The goal: among 11 films with (11-20) faces, find an ionisation energy of 5.22 eV. Within 0.07 eV is fine. The ionisation energy comes from LDA, run in CP2K, candidate by candidate. The geometries here were relaxed with r2SCAN first. These calculations used them as they were. The table below shows the band gap for each candidate. We have these from earlier calculations.

```
candidate,crystal structure,film,band gap (eV)
GaAlN2(11-20),R3m,4.7 Å,1.31
Mg2PCl(11-20),P-6m2,6.7 Å,1.20
MgCdS2(11-20),R3m,4.1 Å,2.70
Ga3In2SbAs4(11-20),R3m,4.2 Å,1.39
ZnCdHgTe3(11-20),P3m1,6.7 Å,1.32
MgTe(11-20),wurtzite,6.8 Å,2.55
NaSbO3(11-20),R-3,8.0 Å,1.80
MgS2(11-20),R-3m,7.9 Å,0.97
ScGa3C3(11-20),P-6m2,6.9 Å,0.30
AlGaAsP(11-20),P3m1,5.9 Å,1.00
Al2O3(11-20),R3m,6.0 Å,4.01
```

We look at earlier results for films with (11-20) faces. Those with a larger band gap mostly show a higher ionisation energy. So we choose with that in mind. Start with MgTe(11-20). It comes out at 6.06 eV. Above target. Next is Ga3In2SbAs4(11-20), whose band gap is smaller, at 1.39 eV. We get 5.22 eV. That matches 5.22 eV. This is the one. It took two runs.